**La2O3 (P-3m1) and biaxial strain in the (0001) plane: a step-by-step search for a wanted volume per atom**

Our question is at what biaxial strain in the (0001) plane the volume per atom of La2O3 (P-3m1) reaches 16.180 Å³, allowing a tolerance of 0.030 Å³. To answer it, we run calculations with PBEsol in VASP 6.6.1. Only -3, -1.5, 0, +1.5 and +3 % are available as settings for the runs, and any answer must be chosen from among them.

We begin with a first run at 0 %, which gives 15.939 Å³. With a value that is too low, we can use what physics tells us to pick the next setting. In this case stretching a crystal usually gives it more volume, which points toward +1.5 %, and that setting gives 16.099 Å³.

The last step went in the right direction but not far enough, so we continue further to +3 %. This gives 16.239 Å³. No setting hits the target 16.180 Å³ within the tolerance. It lies between the results for +1.5 % and +3 %, two neighbouring settings, and +3 % is the nearer of them, with 16.239 Å³. A straight line between those two results would meet the target at about +2.4 %.